The share of In replaced by Ga at which InSb (zinc blende) reaches a target density

The aim here is to find the share of In replaced by Ga that gives InSb (zinc blende) a density of 5.222 g/cm³ within 0.007 g/cm³. All calculations were done with PBE in SIESTA. Only 0, 25, 50, 75 and 100 % can be used as settings.

A first run at 50 % results in 5.272 g/cm³.

This is above the target, and a single run does not show which way to go, so I made a second run at 25 %. It gives 5.298 g/cm³.

A linear estimate from the last two points gives about 98 %, so I chose the nearest available setting, 100 %. This yields 5.201 g/cm³.

A straight line through the last two runs reaches the target at about 84 %. The nearest available setting is 75 %, which gives 5.236 g/cm³.

Between the neighbouring settings 75 % and 100 % the result crosses the target of 5.222 g/cm³, but neither run falls within the tolerance. Of the two, 75 % is closer, at 5.236 g/cm³. Interpolating linearly, I estimate that the target would be reached at about 85 %.